## Which of the crystals that contain arsenic has the wanted mean nearest-neighbour distance

The question was which of 15 crystals that contain arsenic had a mean nearest-neighbour distance of 1.972 Å, within 0.009 Å. We calculated the mean nearest-neighbour distance one candidate at a time, with MACE-MPA-0+D3(BJ) in MACE 0.3.16.

We already had the mean atomic mass of all candidates. Here it is.

| candidate | structure | mean atomic mass (u) |
|---|---|---|
| AlAs | Pa-3 | 51.0 |
| Zn3In3As2PTe3 | Cm | 92.0 |
| Hg2GeSnAs2P2 | C2 | 100.5 |
| Al3AsP2 | I-4m2 | 36.3 |
| In4SbAsP2 | R3m | 89.7 |
| B3AsP2 | I-4m2 | 28.2 |
| Hg2GeSnAs4 | I-4 | 111.5 |
| InTl3CdAs4Se | R3m | 121.9 |
| AlGa5SbAs5 | P2 | 72.7 |
| Ga2AsP | R3m | 61.3 |
| Al2GaAs3 | P3m1 | 58.1 |
| AlIn2As3 | Cc | 80.2 |
| GaIn5As3P3 | Pm | 80.1 |
| AlIn2As2P | Cm | 72.9 |
| Ga2SbAs | Pmc2_1 | 84.0 |

Among crystals that contain arsenic, a higher mean atomic mass had mostly gone with a larger mean nearest-neighbour distance in earlier results. We used this to choose. First came Al3AsP2. Its mean nearest-neighbour distance was 2.375 Å. Too high. The next candidate needed a lower mean atomic mass. B3AsP2 had 28.2 u and gave 1.972 Å. This was the crystal we were looking for. The search stopped.